# Tuning the strain normal to the plane of Si3Ge3Sn2C2 (R3m) by biaxial strain in the (0001) plane

I wanted to find the biaxial strain in the (0001) plane at which Si3Ge3Sn2C2 (R3m) had a strain normal to the plane of −1.0 %, to within 0.1 %, and ran PBEsol calculations in VASP 6.6.1 to find it. The calculations could only be run at -2.4, -1.2, +1.2 and +2.4 %.

The starting point was −2.4 %, and the run there gave 1.8 %. Since a crystal that is stretched in a plane usually gets thinner across it and the current value was too high, the next run went to −1.2 %. That run gave 0.7 %. A straight line through the last two runs reached the target at about +0.7 %. The nearest available setting was +1.2 %, which gave −0.5 %. Drawing a straight line through the last two results put the target at roughly +2.2 %, so I ran the closest available setting, +2.4 %. It gave −1.0 %. With that run inside the tolerance, the search was complete after four runs.

All runs mentioned so far are collected below in the order they were carried out.

| strain (%) | normal strain (%) |
|---|---|
| −2.4 | 1.8 |
| −1.2 | 0.7 |
| 1.2 | −0.5 |
| 2.4 | −1.0 |